Which of 11 crystals that contain germanium has a band gap of 1.080 eV, within 0.070 eV? To answer this, TASK calculations in GPAW were run for one candidate at a time. Structure relaxation had been done earlier with PBE.

The candidates and their known mean atomic masses are listed below.

| candidate | structure | mean atomic mass (u) |
|---|---|---|
| InGe2SbTe5 | Cm | 113.3 |
| SiGe3 | P-4m2 | 61.5 |
| SiGe | C2/c | 50.4 |
| Si5Ge5Sn2 | P3m1 | 61.7 |
| Si14GePb | P-42m | 42.1 |
| Ge4SeS7 | R3m | 49.5 |
| GeSnO4 | Cmmm | 42.6 |
| Si2Ge3Sn | Imm2 | 65.5 |
| Si3GeC4 | P3m1 | 25.6 |
| TiGeO4 | Cmmm | 30.7 |
| MnCu2GeS4 | Pmn2_1 | 47.9 |

For crystals that contain germanium, earlier results indicated that the band gap was mostly smaller when the mean atomic mass was higher. Candidates were picked on that basis.

The search began with Si5Ge5Sn2, which gave 0.177 eV. The result lay below the target. The next candidate, TiGeO4, had a lower mean atomic mass (30.7 u) and gave 2.076 eV. A straight line through the two latest results set the target near a mean atomic mass of 47.0 u, so MnCu2GeS4, at 47.9 u, was calculated next. It gave 1.049 eV. This crystal met the target, so the search stopped here.